The maximum atomic spin moment of crystals of space group Amm2 compared with a target value

Which of 14 crystals of space group Amm2 has a maximum atomic spin moment of 2.485 μB, within 0.100 μB? The maximum atomic spin moment is calculated for one candidate at a time, with r2SCAN in the unnamed code. All calculations were performed on structures previously relaxed with PBEsol. The following table lists the candidates together with their density of states near the Fermi level, taken from earlier calculations.

| candidate | DOS within 0.2 eV of the Fermi level (states/eV per atom) |
|---|---|
| TaMnB2 | 0.255 |
| GdY5 | 0.832 |
| Fe3NiSi2 | 0.426 |
| FeNiB2 | 0.263 |
| FeNi3B4 | 0.329 |
| VWO5 | 0.217 |
| Fe3CoNiPd | 0.801 |
| VMnB2 | 0.388 |
| Fe3CoCuPd | 0.600 |
| Fe3CoAuPd | 0.584 |
| Y2Mn2AlSb | 0.511 |
| Co2Pd4Si3 | 0.405 |
| NbMnB2 | 0.290 |
| Co3PtSi4 | 0.302 |

Among crystals of space group Amm2, a higher density of states near the Fermi level has mostly been found together with a larger maximum atomic spin moment in earlier results, and the selection was guided accordingly.

1. For the first candidate, GdY5, a value of 7.660 μB is found.
2. A crystal with a lower density of states near the Fermi level is required, as the last value is too high. TaMnB2, whose density of states near the Fermi level is 0.255 states/eV per atom, yields 2.390 μB.

The target 2.485 μB is thereby met, so this crystal was taken as the one looked for.